### Choosing the thickness of a film with (100) faces for a desired density of states near the Fermi level in NbReGe4 (C2/m)

Using PBEsol as run in Quantum ESPRESSO 7.5, calculations are performed for NbReGe4 (C2/m) at several values of the thickness of a film with (100) faces until its density of states near the Fermi level lies within 0.020 states/eV per atom of 0.562 states/eV per atom. The calculations are possible at the settings 4.1, 8.3, 12.4 and 16.5 Å and at no others.

The search begins at 4.1 Å, where the result is 1.047 states/eV per atom. With the first run at an extreme setting and its value too high, all remaining choices lay on one side. Of these, 8.3 Å was taken next. Its result was 0.663 states/eV per atom. This moved towards the target without reaching it. Continuing in the same direction, a run at 12.4 Å gives 0.662 states/eV per atom. The last step went in the right direction but not far enough, so the next run is made further on, at 16.5 Å. It gives 0.571 states/eV per atom. The value now agrees with the target of 0.562 states/eV per atom within the tolerance, and the search is complete after four runs.